At which pressure does the mean nearest-neighbour distance of ZnGa6SiN8 (Pm) reach 1.8785 Å, within 0.0020 Å? We answer this with PET-OMat-S calculations in UPET. The accessible settings are restricted to 0, 3, 6, 9 and 12 GPa.

We begin at 0 GPa and obtain 1.9022 Å. With the value too high, the next step follows from physics: pressure usually brings the atoms closer together. Hence 3 GPa, giving 1.8924 Å. A straight line through the last two runs reaches the target at about 7.3 GPa. The nearest available setting, 6 GPa, gives 1.8834 Å. Linear estimation puts the target at about 7.6 GPa. The nearest setting available is 9 GPa, giving 1.8750 Å. No setting meets the target of 1.8785 Å. It lies between the results for the neighbours 6 GPa and 9 GPa, both outside tolerance. 9 GPa comes closest, at 1.8750 Å, and a straight line between the two gives about 7.7 GPa.